Searching crystals of space group Cm that contain arsenic for a chosen band gap

Our task is to find a crystal. It should have a band gap of 0.5 eV, within 0.1 eV. The candidates are 13 crystals of space group Cm that contain arsenic, and we calculate them one by one with SCAN in VASP 6.6.1. Keep in mind how the structures were prepared. They were relaxed earlier with r2SCAN.

Here are the candidates with their mean atomic mass. These values are known in advance.

<table>
<tr><th>candidate</th><th>mean atomic mass (u)</th></tr>
<tr><td>AlGa5In2As8</td><td>75.3</td></tr>
<tr><td>Al6Sb5As</td><td>70.5</td></tr>
<tr><td>TaNbWMoAs8</td><td>96.1</td></tr>
<tr><td>AlIn3As4</td><td>83.9</td></tr>
<tr><td>Al3InSb3As</td><td>79.5</td></tr>
<tr><td>GaIn4Sb3As2</td><td>104.4</td></tr>
<tr><td>Al3Ga3SbAs3P2</td><td>58.2</td></tr>
<tr><td>AlGa2As2P</td><td>57.9</td></tr>
<tr><td>AlGa2In3As6</td><td>80.0</td></tr>
<tr><td>AlInAsP</td><td>61.9</td></tr>
<tr><td>In3SbAsP</td><td>95.4</td></tr>
<tr><td>TaNbMo2As8</td><td>88.8</td></tr>
<tr><td>Cs4Bi2AsCl3</td><td>113.1</td></tr>
</table>

Here is a useful pattern from earlier results. Among crystals of space group Cm that contain arsenic, the band gap is mostly smaller when the mean atomic mass is higher. This guides the search.

Our first choice is AlInAsP. For it we obtain 1.4 eV.

The result is above what we want. We turn to TaNbMo2As8, which has a higher mean atomic mass of 88.8 u. Its calculation gives 0.0 eV.

By a straight line through the last two points, the target lies near 79.2 u in mean atomic mass. Al3InSb3As (79.5 u) is nearest and gives 0.6 eV.

So this crystal matches the target of 0.5 eV. We can stop the search now.